This search looked for the pressure that brought the mean nearest-neighbour distance of Al2GaBN4 (Pm) to 1.733 Å, within 0.001 Å, using PET-OMat-S calculations in UPET 0.3.1. The calculations could be set up only at the following settings: 0, 3, 6 and 12 GPa.

The starting point was 0 GPa, where the value came out as 1.748 Å.

The last value was too high. The next setting, 3 GPa, was taken from the side indicated by the fact that pressure usually brings the atoms closer together, and the run gave 1.741 Å.

From the last two runs, a linear estimate placed the target near 6.4 GPa. The closest setting that could be used was 6 GPa, where the value was 1.734 Å.

This met the target within the tolerance. In all, three runs were made.

The following table records every run described above, in order of execution.

| pressure (GPa) | mean nearest-neighbour distance (Å) |
|---|---|
| 0 | 1.748 |
| 3 | 1.741 |
| 6 | 1.734 |